The aim was to find the strain along [100] under uniaxial stress for which the mean nearest-neighbour distance of Al2CoNi (P2_1) equals 2.3610 Å within 0.0008 Å. All runs used PBEsol in the unnamed plane-wave code. Calculations are available only at the following settings: -3, -2, -1 and 0 %.

The first setting, 0 %, gives a value of 2.3777 Å. It is known that stretching a crystal usually moves its atoms apart. As the value so far was too high, the search moved to -2 %, where the result was 2.3692 Å. Continuing in the same direction, the calculation at -3 % gives 2.3611 Å. This agrees with the target of 2.3610 Å within the tolerance, and the search ends after three runs.